# Finding the biaxial strain in the (11-20) plane at which NbGaC2 (P6_3mc) reaches a target minimum direct gap

We determine at what biaxial strain in the (11-20) plane the minimum direct gap of NbGaC2 (P6_3mc) comes to 0.532 eV within a tolerance of 0.010 eV. The calculations are carried out with PBE in FLEUR. The geometries entering the calculations had been obtained earlier by relaxation with PBEsol. Only the settings -1.5, 0, +1.5 and +3 % are admissible in the runs, which means that the search proceeds over these values alone.

A first calculation at 0 % gives a value of 0.638 eV.

The first value is above the target, and to learn which direction to take, we perform a second run at +3 %, where the result is 0.757 eV.

From a straight line through the last two points, the target should lie at about −2.7 %. The closest setting that can be used is −1.5 %, which yields 0.534 eV.

With this value inside the tolerance, the search is complete after three runs.